Finding the biaxial strain in the (0001) plane that gives SrAlSiH (P3m1) a chosen volume per atom

Calculations with PBEsol, run in Quantum ESPRESSO 7.5, can tell us at which biaxial strain in the (0001) plane the volume per atom of SrAlSiH (P3m1) comes to 18.174 Å³, within a tolerance of 0.020 Å³. The calculations can only be carried out at a fixed set of settings, namely -2.25, -1.5, -0.75 and 0 %.

We begin at 0 %, which gives 18.319 Å³.

It is known that stretching a crystal usually gives it more volume. Because the result obtained so far is too high, the next run uses -1.5 %, and it yields 18.001 Å³.

Following a straight line through the latest two runs leads to roughly -0.68 %. At -0.75 %, the closest setting, the value is 18.160 Å³.

This result is within the tolerance, which brings the search to an end.